Searching among films that contain strontium for a given ionisation energy

Which of 9 films that contain strontium has an ionisation energy of 3.83 eV, within 0.10 eV? To find out, the ionisation energy is calculated with LDA in VASP for one candidate at a time. Before these calculations, all structures were relaxed with r2SCAN.

The table that follows lists the band gap of each candidate, taken from earlier calculations.

```json
[
  {"candidate": "Sr2ZrTiO6(100)", "crystal structure": "I4/m", "film": "11.2 Å", "band gap (eV)": 2.92},
  {"candidate": "SrGaSiH(11-20)", "crystal structure": "P3m1", "film": "4.2 Å", "band gap (eV)": 0.63},
  {"candidate": "SrCaTi2O6(100)", "crystal structure": "I-42m", "film": "10.8 Å", "band gap (eV)": 2.49},
  {"candidate": "SrBi2O6(11-20)", "crystal structure": "P-31m", "film": "11.2 Å", "band gap (eV)": 0.77},
  {"candidate": "SrS(001)", "crystal structure": "rock salt", "film": "9.0 Å", "band gap (eV)": 2.38},
  {"candidate": "Sr2TiSnO6(100)", "crystal structure": "I4/m", "film": "11.2 Å", "band gap (eV)": 2.67},
  {"candidate": "SrCuAs(11-20)", "crystal structure": "P6_3/mmc", "film": "4.2 Å", "band gap (eV)": 0.82},
  {"candidate": "SrZn2N2(11-20)", "crystal structure": "P-3m1", "film": "7.1 Å", "band gap (eV)": 0.34},
  {"candidate": "SrF2(110)", "crystal structure": "fluorite", "film": "16.3 Å", "band gap (eV)": 5.63}
]
```

Earlier results for films that contain strontium show that those with a larger band gap mostly have a higher ionisation energy. This trend guides the choice of candidates.

1. Calculated first, SrS(001) has an ionisation energy of 4.75 eV.
2. The result lies above the target. The next candidate therefore has a smaller band gap, namely SrCuAs(11-20) at 0.82 eV, and gives 3.76 eV.

With this result inside the tolerance, the search among the crystals stops here.